## A target shortest interatomic distance among crystals with the zinc-blende structure

Among 13 crystals with the zinc-blende structure, a crystal with a shortest interatomic distance of 2.63 Å within 0.04 Å is sought. The shortest interatomic distance is calculated for one candidate at a time, with PBEsol in the unnamed plane-wave code. The mean atomic mass is already known for each candidate and is listed below.

```
candidate  mean atomic mass (u)
ScAs                         60
YP                           60
GaN                          42
TlBr                        142
SiC                          20
SnSe                         99
CuCl                         49
BiB                         110
InAs                         95
BiP                         120
AlN                          20
BeSe                         44
InN                          64
```

Among crystals with the zinc-blende structure, a higher mean atomic mass has mostly gone with a larger shortest interatomic distance in earlier results. The choice of candidate is guided by this.

Calculation of the first candidate, SnSe, yields 2.88 Å.

With the result too high, InN is calculated next, as its mean atomic mass of 64 u is lower. The value obtained is 2.16 Å.

A linear estimate from the last two results places the target at a mean atomic mass near 87 u. The closest remaining candidate is InAs, at 95 u, which yields 2.64 Å.

This is the crystal that was looked for. The search is concluded after three runs.